# Locating the strain along [010] under uniaxial stress that yields the required density in Co2CuRu (Imm2)

The aim is to find the strain along [010] under uniaxial stress at which the density of Co2CuRu (Imm2) reaches 10.47 g/cm³, to within 0.01 g/cm³. This is determined from calculations with PBEsol in VASP. Runs can be carried out at -4.5, -3, -1.5 and 0 %, and nowhere in between.

At 0 %, the first calculation gives 10.26 g/cm³. At this stage the result is too low. It is known that stretching a crystal usually lowers its density, so the search moved to -3 %, which gave 10.41 g/cm³. The last two runs, joined by a straight line, reach the target at approximately -4.2 %. The next run is therefore at -4.5 %, which gives 10.48 g/cm³. This lies within the tolerance, so the search ends here.